Aim of this experiment: find the biaxial strain in the (001) plane that brings the minimum direct gap of SiGe (zinc blende) to 1.56 eV (tolerance 0.02 eV). Method: LDA, as implemented in Elk. All structures come from a preceding relaxation carried out with PBEsol. No settings other than -1, -0.5, 0, +0.5 and +1 % can be used for a run.

The first run, at +0.5 %, gives 1.38 eV. Too low. To learn the direction, we make a second run at +1 %, which yields 1.27 eV. The last two runs, joined by a straight line, point to roughly -0.32 %. At -0.5 %, the nearest setting available, the result is 1.53 eV. The direction was right, but the step was too short. The next run is at -1 %, further on. It gives 1.57 eV. The result is within the tolerance, which completes the search. In total we made four runs.